# Protocol: setting the volume per atom of ZrMoTe4 (P-6m2) through the biaxial strain in the (0001) plane

Target: a volume per atom of 29.6 Å³ for ZrMoTe4 (P-6m2), within 0.1 Å³, reached by adjusting the biaxial strain in the (0001) plane. Method: rev-vdW-DF2, in Quantum ESPRESSO. Calculations are available only at the following settings: 0, +1.5, +3 and +4.5 %.

A first calculation at 0 % returns 27.8 Å³. The present result is too low, and stretching a crystal usually gives it more volume. This points to +3 % as the next setting. There the value comes out at 29.0 Å³.

Assuming a straight-line dependence through the last two runs, the target would be met at about +4.5 %. At +4.5 %, the nearest available setting, the result is 29.6 Å³. The result lies close enough to the target of 29.6 Å³, and the search stops after three runs.